## Films that contain lead screened for a given ionisation energy

Sought is a crystal among 13 films that contain lead whose ionisation energy is 4.5 eV (within 0.1 eV). Candidates are calculated one after the other with PBEsol, using GPAW 26.7.0. The crystal structures had been relaxed with PBE before these calculations. The band gap of each candidate, known from earlier calculations, is listed in the table below.

| candidate | crystal structure | film | band gap (eV) |
|---|---|---|---|
| WPbO4(001) | I4_1/a | 9.2 Å | 3.12 |
| Cs2PbCl6(110) | Fm-3m | 7.7 Å | 1.62 |
| SrCdPbP2(0001) | – | 15 Å, Pb at the surface | 0.33 |
| SiPbC2(11-20) | R3m | 3.4 Å | 0.57 |
| Pb2SeS(11-20) | R-3m | 4.3 Å | 1.62 |
| Pb3TeSeS(11-20) | P3m1 | 4.4 Å | 1.50 |
| PbS(110) | rock salt | 4.2 Å | 1.74 |
| GePb(110) | zinc blende | 4.6 Å | 0.37 |
| SiGe2Pb(11-20) | R3m | 4.2 Å | 0.45 |
| SnPbSe2(100) | P4/nmm | 4.3 Å | 1.27 |
| PbSnS2(10-10) | R-3m | 7.3 Å | 0.76 |
| Pb3SeS2(100) | C2/m | 12.9 Å | 0.95 |
| SnPbTeSe(11-20) | R3m | 6.7 Å | 0.54 |

Previous calculations on films that contain lead mostly show a higher ionisation energy for those with a larger band gap. The search was guided accordingly. The first candidate is GePb(110), for which 4.3 eV is obtained. With the result below the target, SnPbTeSe(11-20) is calculated next, as its band gap of 0.54 eV is larger. This yields 4.4 eV. The target of 4.5 eV is met within the tolerance, so this crystal is the one that was looked for.